Which of 9 crystals that contain yttrium has a formation energy of −1.056 eV/atom, within 0.050 eV/atom? We calculate the formation energy for one candidate at a time, with r2SCAN in the unnamed code. For each candidate, earlier calculations provide the mean nearest-neighbour distance. The following table collects them.

```
candidate         mean nearest-neighbour distance (Å)
Y2ScInN4 (I-4m2)                                 2.32
YSc2In2N5 (C2/m)                                 2.27
KYPdO3 (Imm2)                                    2.12
KYNiO3 (Imm2)                                    2.03
Y5AuTe4 (I4/m)                                   2.96
LiYGe (P6_3mc)                                   2.71
YPt2SnP (P4/nmm)                                 2.65
Y4InAgHg2 (R-3m)                                 3.15
YScSn (I4/mmm)                                   3.10
```

Earlier results for crystals that contain yttrium show a pattern. Those with a larger mean nearest-neighbour distance mostly have a higher formation energy. We use this to choose the next candidate.

1. We begin with Y2ScInN4 and obtain −1.461 eV/atom.
2. Too low. We need a larger mean nearest-neighbour distance, so we take LiYGe (2.71 Å). It gives −0.814 eV/atom.
3. A linear estimate through the two most recent results gives a mean nearest-neighbour distance of about 2.56 Å. Of the candidates still available, YPt2SnP lies nearest at 2.65 Å, and its result is −0.928 eV/atom.

No crystal was found. The wanted mean nearest-neighbour distance lies between 2.32 Å and 2.65 Å, judging by the results and the rule that guided the search. The untried candidates all fall outside this range. The closest was YPt2SnP, with −0.928 eV/atom.